# Which value of the biaxial strain in the (111) plane gives CoSi2 (fluorite) the wanted maximum zone-centre phonon frequency without LO shift

The aim was a maximum zone-centre phonon frequency without LO shift of 367.7 cm⁻¹ for CoSi2 (fluorite), within 0.8 cm⁻¹, by varying the biaxial strain in the (111) plane. Calculations used r2SCAN in VASP. Only -1.5, -1, -0.5 and 0 % are available as settings for the runs.

At 0 %, the result is 350.6 cm⁻¹. An extreme setting was tried first. It gave a value that was too low, which left settings on one side only. The second run, with −1 %, gave 362.0 cm⁻¹. The linear estimate is −1.50 %. The nearest setting we can use is −1.5 %. It gives 367.5 cm⁻¹. The result is close enough to 367.7 cm⁻¹, so no further runs were needed.